### Finding a target bulk modulus among crystals that contain iodine

The search covers 12 crystals that contain iodine and looks for a bulk modulus of 49.3 GPa ± 2.0 GPa. Each candidate gets its own PBEsol calculation in VASP.

The table lists the mean nearest-neighbour distance of every candidate, taken from earlier calculations.

```
candidate,structure,mean nearest-neighbour distance (Å)
Rb4I3Br,Pm-3m,3.603
CuI,wurtzite,2.571
Ba2CuIO2,R-3m,2.348
LiI,rock salt,2.951
Li4IBr3,Pm-3m,2.778
Sc3C2I,P-3m1,2.411
CaHgAsI,Pmm2,2.738
Zn6P3IBr2,P31m,2.367
LiSe3I,P6_3,2.619
CsPbI2Br,P4/mmm,3.287
CsRbHfI6,F-43m,3.098
CsKI2,P4/mmm,3.696
```

Earlier results for crystals that contain iodine show a trend: as the mean nearest-neighbour distance grows, the bulk modulus mostly falls. This trend steers the choice of the next candidate.

The search begins with Sc3C2I, whose bulk modulus is 102.5 GPa.

The value is too high. Next comes CsPbI2Br, with a larger mean nearest-neighbour distance of 3.287 Å, and it gives 18.6 GPa.

A linear estimate points to a mean nearest-neighbour distance of roughly 2.966 Å. The closest remaining candidate is LiI, with 2.951 Å. It yields 22.8 GPa.

The value is too low. Next comes CuI, with a smaller mean nearest-neighbour distance of 2.571 Å, and it gives 49.0 GPa.

The value falls within the tolerance, which makes this the crystal the search looks for.